## What biaxial strain in the (001) plane gives TiO2 (I4_1/amd) the mean nearest-neighbour distance we want?

We want the biaxial strain in the (001) plane at which TiO2 (I4_1/amd) has a mean nearest-neighbour distance of 1.9638 Å, to within 0.0030 Å, and we find it with PBE calculations in VASP. Runs are possible at -2.4, -1.2, 0, +1.2 and +2.4 %, and at no other settings.

We start at 0 % and get 1.9479 Å. Physics gives a clear hint here, since stretching a crystal usually moves its atoms apart. As the value so far is too low, the next step is +1.2 %, which yields 1.9646 Å. This is close enough to the target of 1.9638 Å, and the search stops. If we interpolate between the runs, exactly 1.9638 Å falls at about +1.14 %.